We seek the pressure at which H4SeCN2 (Pmc2_1) has a refractive index at 589 nm with excitons of 2.12 (tolerance 0.01). The refractive index at 589 nm with excitons is calculated with HSE06+BSE, using VASP. Structural relaxation had been carried out beforehand with HSE06+D3. The available settings are 0, 1, 2 and 3 GPa. Runs cannot be performed anywhere else.

Starting at 1 GPa, the calculation gives 2.08. The result is too low. To find the direction a second run is needed: at 3 GPa it gives 2.17. A straight line through the last two runs reaches the target at about 1.9 GPa. The nearest available setting is 2 GPa, which gives 2.12. The result agrees with the target of 2.12 within the tolerance, so no further runs are needed.